## Tuning the density of GaInN2 (R-3m) by share of In replaced by Al

The density of GaInN2 (R-3m) should come to 6.17 g/cm³, within 0.10 g/cm³. I search over the share of In replaced by Al, with PET-OMat-S in UPET 0.3.1. The available settings are 0, 33.3, 66.7 and 100 %, and nothing in between.

The first run, at 0 %, gives 7.73 g/cm³.

Since the first run sat at an extreme setting and gave too high a value, only one direction is left to search. The next run used 66.7 %. It gave 6.44 g/cm³.

Closer, not there yet. I continue to 100 % and get 5.71 g/cm³.

Neither 66.7 % nor 100 % is within the tolerance, although the target falls between their results. Closest: 66.7 %, giving 6.44 g/cm³. Linear interpolation puts 6.17 g/cm³ at about 79 %.